# Which volume per atom yields the wanted pressure in Pt (bcc)

At what volume per atom does the pressure of Pt (bcc) reach 23 GPa, within 2 GPa? Calculations with RPBE in the unnamed plane-wave code answer this. Runs are possible only at 14.844, 15.488, 15.904, 16.133, 17.425 and 18.069 Å³.

The first setting tried is 18.069 Å³. It yields -18 GPa. The result is too low, and a smaller volume means a higher pressure. So 15.904 Å³ is the next setting. It yields 3 GPa. That is closer, yet still short of the target. So we continue to 15.488 Å³ and get 10 GPa. Assuming a straight line through the last two runs, the target falls at about 14.72 Å³. The nearest setting, 14.844 Å³, gives 23 GPa. This meets the target, 23 GPa, within the tolerance. The search took four runs.